To find a mean nearest-neighbour distance of 2.5538 Å, within 0.0080 Å, among 8 crystals of space group P3m1, I ran SevenNet-0 calculations in SevenNet 0.13.0 for one candidate after another.

The mean atomic mass of each candidate is already known and is listed below.

\begin{tabular}{lr}
\hline
candidate & mean atomic mass (u) \\
\hline
Y2CdSe4 & 87 \\
Mg2ZnCd3Se2S4 & 61 \\
AlBiAsP & 85 \\
Al3GaSb2As2 & 68 \\
MgZn2Te3 & 90 \\
BaSrPbF6 & 61 \\
AlCo3Cu4 & 57 \\
Na3Li3Bi2 & 63 \\
\hline
\end{tabular}

Among crystals of space group P3m1, a higher mean atomic mass has generally gone together with a larger mean nearest-neighbour distance in earlier results. The selection here is guided accordingly.

1. The first candidate is Y2CdSe4, with a calculated mean nearest-neighbour distance of 2.6872 Å.
2. That is too high, so the next candidate should have a lower mean atomic mass: Al3GaSb2As2, at 68 u. It gave 2.5276 Å.
3. Too low, so AlBiAsP was next, as its mean atomic mass of 85 u is higher. The result was 2.5487 Å.

The result agrees with 2.5538 Å, which identifies this crystal as the one sought.